Searching crystals that contain zirconium for one with the wanted density

The question was which of these 13 crystals that contain zirconium reaches a density of 6.033 g/cm³, give or take 0.200 g/cm³. I worked through them one by one with r2SCAN in VASP. For guidance I used the known mean atomic mass of each candidate, given in this table.

| candidate | structure | mean atomic mass (u) |
|---|---|---|
| ZrN | rock salt | 52.62 |
| ZrTiN2 | P4/mmm | 41.78 |
| ZrO2 | P4_2/nmc | 41.07 |
| ZrH2 | fluorite | 31.08 |
| Zr3Si | P6_3/mmc | 75.44 |
| Zr2Au | I4/mmm | 126.47 |
| Zr2O | rutile | 66.15 |
| Zr3Si | Cu3Au type | 75.44 |
| Zr3O | P6_3/mmc | 72.42 |
| ZrC | WC type | 51.62 |
| ZrVOs3 | cubic perovskite | 142.57 |
| ZrO | P4/mmm | 53.61 |
| Zr3O | P6_322 | 72.42 |

Earlier results for crystals that contain zirconium show that those with a higher mean atomic mass mostly have a higher density, so I used that to guide my choice.

1. I started with Zr3O (P6_3/mmc), whose density came out at 6.727 g/cm³.
2. Too high. Next I took ZrO, whose mean atomic mass is lower (53.61 u), and got 5.955 g/cm³.

That makes this the crystal I was after, matching 6.033 g/cm³ closely enough.